## Finding a crystal with a given mean nearest-neighbour distance among crystals of space group P3m1

Here is the question. Which of these 12 crystals of space group P3m1 has a mean nearest-neighbour distance of 2.241 Å, within 0.040 Å? We calculate the mean nearest-neighbour distance one candidate at a time, with PBE in VASP 6.6.1.

Each candidate comes with a known mean atomic mass. The table shows these values.

```
candidate	mean atomic mass (u)
Cd2TeS	96.1
Al3CoAg2	59.3
Si7GeC8	22.8
TiTa4NbC2N4	78.7
TaPC2	59.0
WSiN2	60.0
LiInTeSe	82.1
Co7Ag2Sn2Bi	89.6
In2CuAu3SnBi2	157.9
InPd	110.6
LaLu2ScO6	63.0
TiC	29.9
```

Among crystals of space group P3m1, earlier results link the two properties. A higher mean atomic mass mostly comes with a larger mean nearest-neighbour distance. That guides the next choice. Take InPd first. It gives 2.724 Å. Above target. We go to LaLu2ScO6, with its lower mean atomic mass of 63.0 u, and get 2.228 Å. This is close enough to 2.241 Å. So this crystal is the one we wanted.